**Finding the share of Bi replaced by Sb that gives Bi6Te3Se4S2 (P-1) a chosen mean nearest-neighbour distance**

Which share of Bi replaced by Sb gives Bi6Te3Se4S2 (P-1) a mean nearest-neighbour distance of 2.8108 Å? A deviation of up to 0.0020 Å is accepted. The mean nearest-neighbour distance is calculated with PET-OMat-S+D3(BJ) in UPET 0.3.1. Only 0, 33.3, 50 and 83.3 % are open to calculation.

At 83.3 %, the result is 2.8043 Å. The value from the first run is too low. That run used an extreme setting, so every remaining setting lies on one side. We try 50 % next and get 2.8099 Å. Close enough to the target of 2.8108 Å. The search ends after two runs.